One candidate at a time, PET-MAD-S 1.6 calculations in UPET 0.3.1 give the isotopically pure lattice thermal conductivity at 300 K of 9 crystals of space group P-3m1, with the aim of reaching 8.12 W/(m K) within 0.60 W/(m K). Earlier calculations give the following transverse speed of sound for each of the candidates.

```
candidate,transverse speed of sound (km/s)
Sc2InN3,4.703
Sr3SeS2,2.890
Ba3SeS2,2.426
BaCa2Sb2,2.205
CaCd2As2,2.303
Lu2InN3,3.198
BaCd2As2,2.116
Ba3TiSn2O9,3.966
Sc2AlN3,6.183
```

For crystals of space group P-3m1, earlier results indicate that the transverse speed of sound and the isotopically pure lattice thermal conductivity at 300 K tend to rise together: a higher transverse speed of sound mostly means a higher isotopically pure lattice thermal conductivity at 300 K. The choice of candidates follows this.

The first candidate is BaCd2As2, and its isotopically pure lattice thermal conductivity at 300 K comes out as 3.09 W/(m K).

With the value too low, a candidate with a higher transverse speed of sound follows. Sr3SeS2, whose transverse speed of sound is 2.890 km/s, gives 6.56 W/(m K).

The last two results, joined by a straight line, point to a transverse speed of sound of about 3.238 km/s. Running Lu2InN3 (3.198 km/s), the nearest remaining, gives 19.04 W/(m K).

Taken together, the results so far and the rule that guided the search place the transverse speed of sound of the wanted crystal between 2.890 km/s and 3.198 km/s. None of the candidates still untried falls within that interval, so the search ends here after three runs. The closest result was that of Sr3SeS2, at 6.56 W/(m K).